This problem asks for the biaxial strain in the (001) plane that brings the minimum optical phonon frequency of HfSi2SnO8 (I-4m2) to 121.08 cm⁻¹, within 2.00 cm⁻¹. Each run is a PBE calculation in VASP. Calculations can be carried out only at the following settings: -3.6, -2.4, -1.2 and 0 %.

The search begins at −3.6 %, where the result is 103.36 cm⁻¹. The first run, at the extreme setting, gave a value that was too low, which leaves only one direction open. The run at −2.4 % comes next and yields 119.87 cm⁻¹. This is within the tolerance, and the search ends here.